At what biaxial strain in the (001) plane does Al3CuP2Se2 (P-4m2) reach a density of 3.60 g/cm³, to within 0.01 g/cm³? To find out, we run PBEsol calculations in Quantum ESPRESSO at several settings. You can choose from -1, 0, +1 and +2 %. Other settings cannot be run.

At 0 %, the first calculation comes out at 3.63 g/cm³. Running +2 % next gives 3.57 g/cm³. This setting was chosen because the value was too high and stretching a crystal usually lowers its density. Drawing a straight line through the last two points puts the target near +1.0 %. We run at +1 %, the closest setting we can use, and get 3.60 g/cm³. That is close enough to 3.60 g/cm³, and the search ends after three runs.